Task: find which of 8 crystals that contain rubidium has a Young's modulus of 49 GPa, within 2 GPa. Young's modulus calculated one candidate at a time with LDA in GPAW. Earlier calculations give the following volume per atom for the candidates.

| candidate | structure | volume per atom (Å³) |
|---|---|---|
| RbPbI3 | cubic perovskite | 45.9 |
| RbMg4As2P | P4/mmm | 23.8 |
| RbYS2 | R-3m | 25.5 |
| Rb2TeCl6 | Fm-3m | 26.6 |
| RbCaCl3 | cubic perovskite | 28.4 |
| RbScSe2 | R-3m | 25.6 |
| CsRbMgSe2 | P-4m2 | 32.9 |
| RbNiF3 | cubic perovskite | 12.4 |

Among crystals that contain rubidium, those with a larger volume per atom have mostly had a lower Young's modulus in earlier results, so the search uses volume per atom as a guide.

CsRbMgSe2 first. Result 29 GPa. Below target, so smaller volume per atom next: Rb2TeCl6, volume per atom 26.6 Å³, gives 27 GPa. Away from the target with Rb2TeCl6, contrary to what volume per atom suggested. Continuing the search. To bring the result up, RbMg4As2P is calculated next, with a smaller volume per atom of 23.8 Å³. It gives 48 GPa. This is the crystal sought. Search closed.